Among 17 crystals of space group R3m that contain selenium, we seek a crystal whose density equals 7.48 g/cm³ to within 0.10 g/cm³. Candidates are calculated one after the other with PBE+D3(BJ), using the unnamed code.

The candidates are listed below with their mean atomic mass, which is known beforehand.

```json
[
  {"candidate": "HgPbTeSe", "mean atomic mass (u)": 153.59},
  {"candidate": "TaSeS", "mean atomic mass (u)": 97.33},
  {"candidate": "ScBi3Te2Se", "mean atomic mass (u)": 143.72},
  {"candidate": "Sc2TeSeS", "mean atomic mass (u)": 65.71},
  {"candidate": "GaInSeS", "mean atomic mass (u)": 73.89},
  {"candidate": "InSb3Se6", "mean atomic mass (u)": 95.39},
  {"candidate": "In4Se3S", "mean atomic mass (u)": 91.03},
  {"candidate": "In2TeSe", "mean atomic mass (u)": 109.05},
  {"candidate": "BiAsTe2Se", "mean atomic mass (u)": 123.61},
  {"candidate": "Bi3AsTe3Se3", "mean atomic mass (u)": 132.16},
  {"candidate": "InBi3Te3Se3", "mean atomic mass (u)": 136.15},
  {"candidate": "Al2TeSe", "mean atomic mass (u)": 65.13},
  {"candidate": "BiPTe2Se", "mean atomic mass (u)": 114.83},
  {"candidate": "In2TeSeS", "mean atomic mass (u)": 93.65},
  {"candidate": "SnTeSe", "mean atomic mass (u)": 108.43},
  {"candidate": "In8TeSe6S", "mean atomic mass (u)": 97.00},
  {"candidate": "InSbTeSe2", "mean atomic mass (u)": 104.42}
]
```

The selection relies on a trend found earlier for crystals of space group R3m that contain selenium: a higher mean atomic mass mostly accompanies a higher density.

The first candidate is In8TeSe6S, whose density comes out as 5.42 g/cm³. Too low a result calls for a higher mean atomic mass. The candidate InBi3Te3Se3, at 136.15 u, gives 7.53 g/cm³. This is the crystal that was looked for, and the search stops here.